To identify which of 15 crystals that contain nickel reaches a density of 8.531 g/cm³ within 0.100 g/cm³, the density is calculated candidate by candidate with PBEsol as implemented in GPAW 26.7.0.

For all candidates the mean atomic mass is available beforehand, as given below.

\begin{tabular}{lrr}
\hline
candidate & structure & mean atomic mass (u) \\
\hline
Ni6Sn2B & P-62m & 66.7 \\
InNiAg & P3m1 & 93.8 \\
MgNi4Ge & P-6m2 & 55.3 \\
NiAg2 & I4/mmm & 91.5 \\
AlNiCuRu & P4mm & 62.6 \\
MnFeNi5Pt & P4/mmm & 74.9 \\
Ba2NiWO6 & Fm-3m & 61.3 \\
NiRh & R-3m & 80.8 \\
Ba2NiPtS6 & P3m1 & 72.1 \\
AlNiCu2 & Heusler & 53.2 \\
In3Ni2Cu & Cmmm & 87.6 \\
CrNi & CsCl type & 55.3 \\
Ni2Pt3 & P-3m1 & 140.5 \\
CrFeNi2 & P4mm & 56.3 \\
CoNiSiGe & Pmc2\_1 & 54.6 \\
\hline
\end{tabular}

Among crystals that contain nickel, a higher mean atomic mass has been found in earlier results to go mostly with a higher density, and the selection was guided accordingly.

For Ni2Pt3, the first crystal calculated, the density comes out as 16.353 g/cm³. To lower the result, a crystal with a lower mean atomic mass is selected: Ni6Sn2B (66.7 u). Its calculation yields 9.136 g/cm³. A straight-line estimate through the latest two results gives a mean atomic mass of about 60.5 u. Of the candidates not yet calculated, Ba2NiWO6 lies nearest, at 61.3 u, and yields 7.889 g/cm³. Linear estimation based on the previous two results points to a mean atomic mass of about 64.1 u. Accordingly, AlNiCuRu, with 62.6 u, is calculated next, giving 8.523 g/cm³. This crystal is therefore the one that was sought, and the search was concluded after four runs.